For Ti3CoPd2Ge3 (Amm2), the uniaxial stress depends on the strain along [001] under uniaxial stress. The aim is a uniaxial stress of 1.50 GPa, within 0.30 GPa. We calculate it with PBE in VASP. Calculations are available only at the following settings: -2, -1, +1 and +2 %.

We begin at -1 %. The result is -1.44 GPa. So far the result is too low. It is known that more stretching needs more tensile stress. The search therefore moves to +1 %. The value there is 1.33 GPa. This lies within the tolerance of the target, so the search ends.